### Biaxial strain in the (10-10) plane needed for TaWC2 (R-3m) to reach a target mean nearest-neighbour distance

At which biaxial strain in the (10-10) plane does the mean nearest-neighbour distance of TaWC2 (R-3m) come to 2.1365 Å, within 0.0030 Å? PBEsol calculations in CP2K were used to find out. No runs could be made outside the settings -4.5, -3, -1.5 and 0 %.

The starting point was 0 %. The result was 2.1872 Å. It was known that stretching a crystal usually moves its atoms apart. As the current value was too high, the search moved to -1.5 %, which gave 2.1686 Å. By linear estimate from the two latest runs, the target lay near -4.1 %. The next run used -4.5 % and gave 2.1347 Å. This satisfied the target value, 2.1365 Å, within the tolerance. The search was stopped after three runs.